For Li3SeS2 (P4/mmm), the pressure that brings the change in volume per atom to -8.71 % within 0.70 % was sought through calculations with PBE in VASP 6.6.1. Calculations can be performed only at the following settings: 5, 10, 15 and 20 GPa.

The first run, at 10 GPa, gave -14.32 %.

As the value was too low and the direction of change was not yet known, a second run was made at 15 GPa. It gave -18.69 %.

A linear estimate from the last two runs places the target near 3.6 GPa. The run was made at 5 GPa, the closest setting available, and gave -8.54 %.

With this, the target was reached to within the tolerance after three runs in total.